Here, 9 crystals of two elements are candidates for a volume per atom of 57.67 Å³, with a tolerance of 2.00 Å³. Their volumes per atom are calculated singly with PBE, run in VASP, until one fits. As a guide, the following table gives the mean atomic mass of each crystal, already known.

<table>
<tr><th>candidate</th><th>structure</th><th>mean atomic mass (u)</th></tr>
<tr><td>TaH3</td><td>Im-3</td><td>46</td></tr>
<tr><td>Cs2Ba</td><td>antifluorite</td><td>134</td></tr>
<tr><td>SbSe3</td><td>R3m</td><td>90</td></tr>
<tr><td>RbHg</td><td>Cmme</td><td>143</td></tr>
<tr><td>CaB</td><td>P-3m1</td><td>25</td></tr>
<tr><td>Ti4B</td><td>I-43m</td><td>40</td></tr>
<tr><td>BiP3</td><td>Cu3Au type</td><td>75</td></tr>
<tr><td>CdTe6</td><td>R-3m</td><td>125</td></tr>
<tr><td>RbOs</td><td>Fd-3m</td><td>138</td></tr>
</table>

In crystals of two elements, as earlier calculations show, a higher mean atomic mass mostly coincides with a larger volume per atom. The search takes this tendency as its guide.

1. Beginning with RbOs, the volume per atom is found to be 23.08 Å³.
2. Since the value is too low, the next candidate should have a higher mean atomic mass. RbHg, with 143 u, gives 57.04 Å³.

The result identifies this crystal as the one sought, which concludes the search.